Goal: find the biaxial strain in the (0001) plane at which KLaS2 (R-3m) has a volume per atom of 28.0 Å³, within 0.1 Å³. We use PBEsol+D3(BJ) calculations in GPAW 26.7.0. The data set covers 0, +1.5, +3 and +4.5 % and no other settings.

Run 1 is at 0 %. The result is 26.9 Å³.

The last value was too low. It is known that stretching a crystal usually gives it more volume. The next run therefore uses +1.5 %, and the result is 27.3 Å³.

The last two runs give a linear estimate of about +4.1 %. The next run is at +4.5 %, the nearest available setting. It gives 28.0 Å³.

This is within the tolerance. The search ends here.